We look for the biaxial strain in the (001) plane that gives AlGa2P3 (I-4m2) a band gap of 2.320 eV, within 0.010 eV. Each run is an HSE06@PBE calculation in GPAW 26.7.0. The structures themselves were not relaxed here. That was done before, with PBE. Runs were possible at a fixed set of settings only. These were -2.4, -1.6, -0.8 and 0 %.

A first calculation at -0.8 % gives 2.257 eV. The result is below the target. We need a second point to learn the direction. At -1.6 %, we get 2.179 eV. A linear estimate from the last two results points to about -0.15 %. We run the closest setting, 0 %, and get 2.325 eV. This is close enough to the target of 2.320 eV. The search stops after three runs.